**How the strain along [11-20] under uniaxial stress sets the minimum direct gap of MoS2 (P6_3/mmc)**

The aim here is to find the strain along [11-20] under uniaxial stress at which MoS2 (P6_3/mmc) has a minimum direct gap of 1.66 eV, to within 0.01 eV, using r2SCAN+D3(BJ) in VASP 6.6.1. We can run calculations at -1, 0, +1 and +2 %, and at no other settings.

At 0 %, the starting point, the result is 1.75 eV. This is too high, and a single run does not show which way to go, so a second run follows at +2 %. It gives 1.66 eV. With the result inside the tolerance around the target of 1.66 eV, the search is complete.